The task: find one of 12 sheets that contain iodine whose minimum direct gap is 2.039 eV, within 0.100 eV. We calculate candidates one by one with LDA in SIESTA.

The table below shows the mean nearest-neighbour distance for each candidate, taken from earlier calculations.

| candidate | form | mean nearest-neighbour distance (Å) |
|---|---|---|
| KI | single layer | 3.37 |
| CuI | single layer | 2.58 |
| PbI2 | parallel, I over I | 3.19 |
| LiIO4 | single layer | 1.85 |
| RbI | single layer | 3.52 |
| ZrIN | 2 layers | 2.39 |
| YIO | single layer | 2.58 |
| CdI2 | single layer | 2.95 |
| HfIN | 2 layers | 2.42 |
| Cd2AsI | single layer | 2.65 |
| MgI2 | 3 layers | 2.90 |
| MgIBr | 3 layers | 2.75 |

Earlier data on sheets that contain iodine show a trend. Those with a larger mean nearest-neighbour distance mostly also have a larger minimum direct gap. We let this trend guide the search.

Candidate one is CdI2. The calculation gives 2.688 eV.

Too high. MgIBr has a smaller mean nearest-neighbour distance, 2.75 Å. Its result is 3.364 eV.

Against expectation, MgIBr takes us further from the target. Other factors besides the mean nearest-neighbour distance matter. We keep searching. We need a lower value, so we move to a smaller mean nearest-neighbour distance. ZrIN has 2.39 Å and gives 1.102 eV.

We need a higher value, so we move to a larger mean nearest-neighbour distance. CuI has 2.58 Å and gives 2.515 eV.

We need a lower value, so we move to a smaller mean nearest-neighbour distance. HfIN has 2.42 Å and gives 2.064 eV.

This crystal fits the target of 2.039 eV. We end the search here.